The question here is which of the 15 crystals that contain indium comes to a maximum zone-centre phonon frequency without LO shift of 556.6 cm⁻¹, to within 30.0 cm⁻¹. Calculations are done one candidate at a time, with PET-MAD-S 1.6 in UPET. For each candidate, the bulk modulus is already known from earlier calculations and is given here.

```
candidate,bulk modulus (GPa)
Al3GaIn2N6 (P3m1),179.20
Al5Ga2InAs6N2 (Pm),80.82
Al2InB3N6 (Cm),203.87
Ba2TaInO6 (P4/mmm),144.92
BaInPt (P-6m2),52.36
GaIn4Sb3N2 (Imm2),66.32
GaIn2BiP2 (P3m1),55.60
In7As3P4 (Cm),60.81
AlIn2AsN2 (Imm2),109.26
In5As4N (R3m),62.40
GaIn2Sb3 (Imm2),43.82
AlGa4InSb6 (P3m1),47.74
InCu2Au (P4/mmm),111.72
InAuSb2 (P3m1),50.66
InCuSe2 (R3m),55.05
```

The choice was guided by earlier results for crystals that contain indium: where the bulk modulus is higher, the maximum zone-centre phonon frequency without LO shift is mostly higher as well. Starting with AlIn2AsN2, the calculated maximum zone-centre phonon frequency without LO shift is 661.1 cm⁻¹. Too high. Moving to a lower bulk modulus, the search takes Al5Ga2InAs6N2, at 80.82 GPa, which returns 658.2 cm⁻¹. As the result exceeds the target, the next candidate has a lower bulk modulus. In5As4N (62.40 GPa) yields 518.4 cm⁻¹. Draw a straight line through the last two results. It reaches the target near a bulk modulus of 67.43 GPa. The closest remaining candidate is GaIn4Sb3N2 (66.32 GPa), and it gives 568.8 cm⁻¹. The search ends with this crystal, whose result is within the tolerance.